Finding the pressure that gives CaZrIr6Si4 (P6/mmm) the wanted volume per atom

Using GPAW with PBE, I searched for the pressure at which the volume per atom of CaZrIr6Si4 (P6/mmm) comes to 15.95 Å³, within 0.03 Å³. Calculations were possible at 0, 3, 6 and 9 GPa, and at no other settings.

First run at 0 GPa: 16.19 Å³.

Pressure lowers the volume per atom. Given that the value is too high, 6 GPa is the sensible next setting, and it gives 15.75 Å³.

The last two runs, joined by a straight line, hit the target at roughly 3.3 GPa. 3 GPa is the nearest setting I can use, and it gives 15.96 Å³.

That is within the tolerance, so the search stops here.